### Searching crystals of space group C2/m for a given formation energy

The question is which of 12 crystals of space group C2/m has a formation energy of -2.2204 eV/atom, within 0.0800 eV/atom. I calculated the formation energy with PBEsol in GPAW, one candidate at a time.

Here are the candidates with their known mean atomic mass:

```json
[
  {"candidate": "Zr4ZnPt", "mean atomic mass (u)": 104.23},
  {"candidate": "Al4CdSnO8", "mean atomic mass (u)": 33.36},
  {"candidate": "ScInCu2O4", "mean atomic mass (u)": 43.86},
  {"candidate": "TaMnGe4", "mean atomic mass (u)": 87.73},
  {"candidate": "Cu3AuSn4", "mean atomic mass (u)": 107.81},
  {"candidate": "Sn2Pb3S5", "mean atomic mass (u)": 101.93},
  {"candidate": "Sn2Pb3Se5", "mean atomic mass (u)": 125.39},
  {"candidate": "Bi4PClO4", "mean atomic mass (u)": 96.63},
  {"candidate": "FeCoBi2O6", "mean atomic mass (u)": 62.87},
  {"candidate": "Nb6C5", "mean atomic mass (u)": 56.14},
  {"candidate": "Y2O3", "mean atomic mass (u)": 45.16},
  {"candidate": "Sc5In2N7", "mean atomic mass (u)": 39.46}
]
```

For crystals of space group C2/m, earlier results suggest that those with a higher mean atomic mass mostly have a higher formation energy too. That helps narrow down which candidate to try.

1. First up: Nb6C5, with a formation energy of -0.7183 eV/atom.
2. Since the result is above the target, I picked a crystal with a lower mean atomic mass, Al4CdSnO8 with 33.36 u, and got -2.1674 eV/atom.

This one meets the target of -2.2204 eV/atom, so the search ends here after two runs.